Calculations with PBEsol, performed in VASP, are used to find the biaxial strain in its plane at which WSeS (single layer) has a mean nearest-neighbour distance of 2.4360 Å, allowing a deviation of 0.0010 Å. Calculations are available only at the settings -2.4, -1.2, 0, +1.2 and +2.4 %.

The search begins at +2.4 %, where the result is 2.4594 Å.
The value so far is too high. Since stretching a crystal usually moves its atoms apart, the next run used 0 %, which gave 2.4434 Å.
The last two results, joined by a straight line, point to about -1.1 %. Since the nearest available setting is -1.2 %, the next run is made there. It gives 2.4363 Å.
This meets the target of 2.4360 Å within the tolerance, and the search concludes after three runs.